The search covers 12 crystals of three elements. The goal is a volume per atom of 35.22 Å³, within 0.90 Å³. One by one, candidates get a PET-MAD-S 1.6 calculation in UPET.

The mean atomic mass of every candidate is already known. The table lists it.

| candidate | structure | mean atomic mass (u) |
|---|---|---|
| TlAuPd2 | Heusler | 154 |
| SrAg4As2 | R-3m | 96 |
| CaAgP | P-62m | 60 |
| GeSeS | C2 | 61 |
| Y3Si6N11 | P4bm | 29 |
| Mg2TeS | Cm | 52 |
| ZrRuSi2 | Pmc2_1 | 62 |
| SnBi2Te4 | I-4m2 | 150 |
| Al3GaO6 | Cm | 25 |
| SrLaBi | Imm2 | 145 |
| HfTiTe4 | Pc | 123 |
| Hg4SeS3 | Pmmm | 122 |

The choice follows a trend seen in earlier results for crystals of three elements. In these crystals, the volume per atom mostly rises with the mean atomic mass. A higher mean atomic mass usually means a larger volume per atom.

For CaAgP, the first candidate, the volume per atom is 19.95 Å³. To bring the value up, we need a higher mean atomic mass. SrLaBi has 145 u and gives 35.88 Å³. That matches the target of 35.22 Å³. The search ends here, after two runs.